## Locating the biaxial strain in the (010) plane at which Ti4W3MoSi8 (Pm) attains a given volume per atom

We seek the biaxial strain in the (010) plane at which the volume per atom of Ti4W3MoSi8 (Pm) equals 14.438 Å³ to within 0.010 Å³. The calculations use r2SCAN as implemented in the unnamed plane-wave code. Runs are limited to -0.8, 0, +0.8 and +1.6 %, and no intermediate settings are available.

Starting at 0 %, we obtain 14.345 Å³. So far the value is too low. It is known that stretching a crystal usually gives it more volume. The search therefore moves to +0.8 %, which gives 14.443 Å³. The result is within the tolerance of the target value, so no further runs are needed. From an interpolation between the runs, exactly 14.438 Å³ would lie near +0.759 %.